At which share of C replaced by Ge does the mean nearest-neighbour distance of Si3Sn2C5 (P3m1) reach 2.2204 Å, within 0.0300 Å? We answer this with PBE calculations in GPAW. We can only run the calculation at 0, 20, 60, 80 and 100 %. No other settings are available.

The first setting is 20 %. It gives 2.0418 Å. The value is too low. We do not yet know the direction, so a second run is made at 0 %. The result is 1.9625 Å.

A straight line through the last two runs reaches the target at about 65 %. The nearest available setting is 60 %. It gives 2.2041 Å. It is within the tolerance. So three runs were enough to reach the target.